### Biaxial strain in the (100) plane required for a target mean nearest-neighbour distance in Pb4TeSe3 (C2/m)

The aim was a mean nearest-neighbour distance of 3.086 Å for Pb4TeSe3 (C2/m), with a tolerance of 0.001 Å, reached by varying the biaxial strain in the (100) plane. All runs were done in VASP at the PBEsol level. Runs were available for -0.75, 0, +0.75 and +1.5 %, and only for these.

At 0 %, the starting point, the result was 3.075 Å.

The result up to this point was too low, and stretching a crystal usually moves its atoms apart. The search accordingly moved to +1.5 %, where the value was 3.086 Å.

This was within the tolerance, and the search ended after two runs.